Finding the biaxial strain in the (10-10) plane at which BaAg2S2 (P-3m1) has the desired minimum direct gap

Calculations with PBE+D3(BJ), run in GPAW, are used to find the biaxial strain in the (10-10) plane that gives BaAg2S2 (P-3m1) a minimum direct gap of 0.762 eV within 0.008 eV. The structures used were those relaxed previously with PBEsol, a separate method. Runs may be made at -3, -1.5, 0, +1.5 and +3 %. No other settings are possible.

Starting at 0 %, the result is 0.915 eV. Too high. With one run only, the direction is unclear, and a second run at -3 % is made. It yields 0.928 eV. The direction was wrong, and so the next run is made at +3 %. It yields 0.760 eV. This is within the tolerance, and the search ends here.

The following table gives every run described so far, in order of execution.

| strain (%) | minimum direct gap (eV) |
|---|---|
| 0 | 0.915 |
| -3 | 0.928 |
| 3 | 0.760 |